# Selection of a crystal by band gap from crystals that contain silicon

Among 10 crystals that contain silicon, one with a band gap of 3.817 eV, within 0.200 eV, was sought. Candidates were calculated one after another with HSE06@PBE in GPAW. All structures were taken from prior relaxations with r2SCAN. The mean atomic mass of each candidate was already known and is listed below.

```
candidate           mean atomic mass (u)
SrCaSi (Pnma)                         52
Mg2SiGeO6 (R3)                        25
Mg3Si2Ge2SnN8 (P1)                    32
Si2Sn (I-4m2)                         58
Si3Ge5 (P-43m)                        56
CdSi2SnO6 (C2/c)                      38
Si9Ge (Cm)                            33
SiGeO4 (Cmmm)                         27
Si7Ge4Sn (Cm)                         50
HfSiO4 (Cmmm)                         45
```

Among crystals that contain silicon, a higher mean atomic mass had mostly gone with a smaller band gap in earlier results. The search used this as a guide, within crystals that contain silicon only.

The search began with Si2Sn, which gave 0.772 eV.

Below target, so the search moved to a lower mean atomic mass: CdSi2SnO6 (38 u) gave 4.129 eV.

Since the value exceeded the target, HfSiO4 was chosen for its higher mean atomic mass of 45 u. Its result was 3.767 eV.

The match was found here, after three runs.